The lattice parameter a of Sc5Al3N8 (Cmm2) as a function of share of Al replaced by In, with a search for a target value

I look for the share of Al replaced by In at which the lattice parameter a of Sc5Al3N8 (Cmm2) comes to 6.414 Å, within 0.020 Å, using PET-MAD-S 1.6+D3(BJ) in UPET. The available settings are 0, 33.3, 66.7 and 100 %, and I have no runs between them.

Starting at 66.7 %, I get 6.316 Å. The result lies below the target, but the direction is not yet clear from one run, so I try 33.3 %. That gives 6.188 Å. A straight line through the last two runs reaches the target at about 92 %. The nearest available setting is 100 %, which gives 6.416 Å. With this, the search is done. The result is within the tolerance, and it took three runs.